Using PBEsol in the unnamed plane-wave code, we went through 13 crystals that contain barium one candidate at a time, looking for one with a shear modulus of 67.31 GPa, within 4.00 GPa.

Earlier calculations give the formation energy for every candidate, as summarised in the following table.

| candidate | structure | formation energy (eV/atom) |
|---|---|---|
| Ba2GaOsO6 | Fm-3m | -2.0812 |
| Ba3LaPb2 | Immm | -0.4542 |
| Ba2Nb2O7 | C2/m | -2.8918 |
| BaAuSi2Ge | I4mm | -0.4693 |
| Ba3ZrSn2O9 | P4/mmm | -2.6701 |
| BaAg2GeSe4 | I222 | -0.6990 |
| Ba3Ti2TaO9 | Cmmm | -3.1826 |
| Ba2InOsO6 | Fm-3m | -2.0220 |
| Ba2Sr3Ta2Nb2O15 | P3m1 | -3.0654 |
| Ba2Ag2BiP | P-6m2 | -0.6706 |
| Ba2AlOsO6 | Fm-3m | -2.3722 |
| Ba2FeBiO6 | Fm-3m | -1.9638 |
| Ba3ZrHf2O9 | P-3m1 | -3.4120 |

Among crystals that contain barium, a higher formation energy has mostly gone together with a lower shear modulus in earlier results. This trend guides which candidate we try next.

We begin with Ba3Ti2TaO9, whose shear modulus comes out at 110.51 GPa. This is too high, so we turn to a crystal with a higher formation energy: Ba2InOsO6, whose formation energy is -2.0220 eV/atom. It gives 81.11 GPa. Since the value is too high, the next candidate should have a higher formation energy. We chose Ba2FeBiO6, with -1.9638 eV/atom, and found 66.55 GPa. This meets the target of 67.31 GPa within the tolerance, so the search ends with this crystal.